We want to find the strain along [010] under uniaxial stress at which Al3GaP4 (Cm) has a band gap of 1.16 eV, to within 0.02 eV. The calculations use PBEsol in ABINIT. Keep in mind that the runs are limited to 0, +1.2, +2.4 and +3.6 %.

We start at +1.2 % and get 1.48 eV. Too high so far. A second run at +3.6 %, to learn the direction, gives 1.17 eV. This is within the tolerance, and no further runs are needed.